Finding the biaxial strain in the (001) plane at which TiO2 (I4_1/amd) reaches a target band gap

The band gap of TiO2 (I4_1/amd) depends on the biaxial strain in the (001) plane. Runs with PBEsol in GPAW are used to find where it comes to 2.05 eV, within 0.02 eV. Runs can only be done at -1.5, -0.75, 0, +0.75 and +1.5 %. Nothing in between is available.

At 0 %, the first calculation yields 2.11 eV. The first value lies above the target. Which way to move is not yet known, so a second run follows at +1.5 %, with 1.97 eV. The linear estimate from the last two runs puts the target near +0.64 %. We run at +0.75 %, the closest setting, and obtain 2.04 eV. The target of 2.05 eV is met within the tolerance, and the search finishes after three runs.